For a set of 12 crystals of space group Cm, the task is to find one with a shear modulus of 25.7 GPa, within 1.0 GPa. Candidates are calculated one by one with MACE-MPA-0+D3(BJ) in MACE 0.3.16. For each candidate, the volume per atom was already available from earlier calculations:

| candidate | volume per atom (Å³) |
|---|---|
| LaLu5ScAlO12 | 13.03 |
| ZnCd3TeSe2S | 27.68 |
| AlGa4InSb6 | 29.65 |
| Y2Al3GaN6 | 12.81 |
| Li4Sn2SO5 | 13.22 |
| In6SbAsP4 | 27.51 |
| AlGa3In2Sb6 | 30.54 |
| Ga2TeSe | 26.91 |
| Y4S5O | 21.53 |
| ZrHf2Se4S2 | 23.27 |
| Bi2Sb4Te9 | 32.37 |
| Zr2SeS3 | 22.73 |

Earlier results for crystals of space group Cm show that those with a larger volume per atom mostly have a lower shear modulus. This was used to guide the choice of the next candidate.

Bi2Sb4Te9 is calculated first, with a result of 17.8 GPa. Because this is too low, we move to a smaller volume per atom and calculate ZnCd3TeSe2S, whose volume per atom is 27.68 Å³. This gives 14.2 GPa. The result for ZnCd3TeSe2S moved away from the target, against the rule of thumb, so the volume per atom is not all that counts. The search continues. Since the value is too low, the next candidate is Y4S5O, with a smaller volume per atom of 21.53 Å³. Its result is 24.5 GPa. The value lies below the target. The next candidate, Li4Sn2SO5, has a smaller volume per atom of 13.22 Å³ and gives 24.7 GPa. This crystal meets the target within the tolerance, which ended the search after four runs.